Setting the density of CsSO2F (Pnma) by biaxial strain in the (001) plane

Target: a density of 3.272 g/cm³ for CsSO2F (Pnma), within 0.006 g/cm³. Setting: biaxial strain in the (001) plane. Method: PBEsol in Quantum ESPRESSO. For this, the options are -3, -2, -1 and 0 %, with nothing outside that list.

We start at -2 %, which gives 3.349 g/cm³.

0 % comes next, because the value is too high and stretching a crystal usually lowers its density. This run gives 3.268 g/cm³.

This result is within tolerance, and the search is done.

An interpolation between the runs puts the exact value of 3.272 g/cm³ at about -0.10 %.